For AlGaIn4Sb4As2 (Cm), we look for the biaxial strain in the (010) plane that gives a volume per atom of 29.974 Å³ within 0.040 Å³. The volume per atom is calculated with PBEsol, using VASP. For this question, the set of allowed settings is fixed: -1, -0.5, 0, +0.5 and +1 %.

The first setting tried is 0 %, which gives 30.362 Å³. The next run uses -1 % and gives 29.967 Å³. This choice follows from two facts: the value so far is too high, and stretching a crystal usually gives it more volume. The result meets the target of 29.974 Å³ within the tolerance. The search stops here. Interpolated between the runs, the setting that gives exactly 29.974 Å³ is about -0.982 %.